# Finding the pressure that gives CaZrAg2Pb2 (P-62m) the wanted lattice parameter a

The question is at which pressure the lattice parameter a of CaZrAg2Pb2 (P-62m) reaches 7.315 Å, within 0.010 Å. I answered it with PBE calculations in the unnamed plane-wave code. Only 0, 2, 4 and 6 GPa are available as settings for the runs, so intermediate values can't be checked directly.

First run: 0 GPa, giving 7.352 Å. The current value is too high, and pressure usually shortens the lattice parameters. That makes 2 GPa the sensible next step. It gave 7.282 Å. So the search ends without a match. The results for 0 GPa and 2 GPa bracket 7.315 Å, but both are outside the tolerance. The nearest is 2 GPa at 7.282 Å, and a linear interpolation suggests the target would be reached at about 1.1 GPa.